The search covers 11 crystals that contain gallium. The goal is a transverse speed of sound of 3.564 km/s, within 0.080 km/s. One by one, candidates get a PBEsol calculation in VASP. Past calculations have worked out the volume per atom for each of these crystals. The table below collects them.

| candidate | volume per atom (Å³) |
|---|---|
| GaBN2 (P3m1) | 8.6 |
| AlGaHgS4 (I-4) | 22.1 |
| Ga4SbAs3 (P6_3mc) | 24.1 |
| AlGa2As2N (P3m1) | 18.3 |
| Sc2GaInSe6 (R3) | 23.6 |
| Sr2VGaO6 (Fm-3m) | 11.3 |
| Ga5Sb3P2 (R3m) | 25.1 |
| Ga4Sb2AsP (P3m1) | 24.9 |
| GaInN2 (P3m1) | 13.4 |
| KGaO2 (R-3m) | 12.1 |
| Cr3Ga (Pm-3n) | 11.7 |

For crystals that contain gallium, earlier results point one way. When the volume per atom is larger, the transverse speed of sound is mostly lower. That helps decide which candidate to try. The search begins with Ga4Sb2AsP. The calculation gives 2.557 km/s. Too low. AlGa2As2N has a smaller volume per atom, namely 18.3 Å³, so it comes next. It gives 2.799 km/s. To bring the value up, we need a smaller volume per atom. GaInN2 has 13.4 Å³ and gives 3.290 km/s. Fitting a straight line to the last two results gives a volume per atom of about 10.7 Å³. So Sr2VGaO6 is next, at 11.3 Å³. Its result is 4.220 km/s. A linear estimate points to a volume per atom near 12.8 Å³. The nearest remaining candidate is KGaO2, with 12.1 Å³. Its result is 3.576 km/s. This crystal is the one that was sought, and the search stops.